The goal here is to find, among 12 crystals of space group Cm, one with a maximum zone-centre phonon frequency without LO shift of 735.77 cm⁻¹, within 20.00 cm⁻¹. Candidates were calculated one after another with SevenNet-0 in SevenNet.

Previous calculations already provide the mean nearest-neighbour distance for all candidates. They are collected in the table.

| candidate | mean nearest-neighbour distance (Å) |
|---|---|
| Hg5Te3Se2 | 2.78 |
| AlGa5Sb5P | 2.59 |
| Cd4TeSeS2 | 2.63 |
| LaLu5Al2O12 | 1.98 |
| Zn5CdSe3S3 | 2.41 |
| K3TaNb2O9 | 2.10 |
| CoNi4Pt3Si8 | 2.34 |
| In6PN5 | 2.22 |
| AlGaInSb3 | 2.72 |
| AlWB3 | 2.02 |
| InNi3Sn3 | 2.61 |
| Si7Ge3 | 2.38 |

For crystals of space group Cm, previous calculations suggest a simple rule: where the mean nearest-neighbour distance is larger, the maximum zone-centre phonon frequency without LO shift is mostly lower. The next candidate is picked accordingly.

First in line is In6PN5. Its maximum zone-centre phonon frequency without LO shift is 471.36 cm⁻¹.

Too low, so we looked for a smaller mean nearest-neighbour distance. The choice is LaLu5Al2O12, whose mean nearest-neighbour distance is 1.98 Å, and the result is 730.16 cm⁻¹.

This crystal meets the target of 735.77 cm⁻¹ and is the one we wanted. The search took two runs.